Here the aim is to find, among 12 films with (11-20) faces, one with a surface energy of 2.593 J/m², within 0.100 J/m². The calculations use PBE in Quantum ESPRESSO 7.5 and cover one candidate at a time.

Below, the mean nearest-neighbour distance of each candidate is given. All values stem from earlier calculations.

| candidate | crystal structure | film | mean nearest-neighbour distance (Å) |
|---|---|---|---|
| TaN(11-20) | WC type | 8.9 Å | 2.16 |
| TiTaAlC(11-20) | R3m | 7.7 Å | 2.26 |
| MoP(11-20) | WC type | 4.9 Å | 2.41 |
| ZrRuN2(11-20) | R-3m | 6.6 Å | 2.12 |
| Cs6IClO2(11-20) | P-6m2 | 12.2 Å | 3.00 |
| LaGaO3(11-20) | R-3c | 11.2 Å | 2.05 |
| TaNbCN(11-20) | P3m1 | 4.5 Å | 2.11 |
| CuAuI2(11-20) | P3m1 | 4.4 Å | 2.57 |
| FePd(11-20) | R-3m | 8.1 Å | 2.57 |
| CdNiSe2(11-20) | R3m | 6.1 Å | 2.38 |
| Al2SbAs(11-20) | P3m1 | 4.2 Å | 2.48 |
| CuRu3(11-20) | P-6m2 | 8.1 Å | 2.55 |

The choice is guided by earlier results. For films with (11-20) faces, those with a larger mean nearest-neighbour distance mostly show a lower surface energy.

Cs6IClO2(11-20) is the first candidate. Its surface energy is 0.071 J/m². The result is too low. The next candidate is MoP(11-20), with a smaller mean nearest-neighbour distance of 2.41 Å. It gives 2.193 J/m². By a linear estimate, the target needs a mean nearest-neighbour distance of about 2.30 Å. Among the remaining crystals, TiTaAlC(11-20) is closest (2.26 Å). It gives 2.525 J/m². This is the crystal that was looked for. The search ends here.